For BN (P6_3/mmc), we look for the biaxial strain in the (0001) plane that brings the minimum direct gap to 3.366 eV, to within 0.007 eV, using non-SCC DFTB+LJ calculations in DFTB+ 25.1. The geometries come from an earlier relaxation with rev-vdW-DF2. The available settings are limited to -3, -1.5, 0, +1.5 and +3 %.

We start at 0 %, which gives 3.401 eV. That is above the target, and a single run does not show which way to move, so a second run is made at −3 %. It gives 3.474 eV. Using a straight line through the two latest runs, the estimate is about +1.4 %. The nearest setting available is +1.5 %. Result: 3.368 eV. This is close enough to 3.366 eV, and the search ends.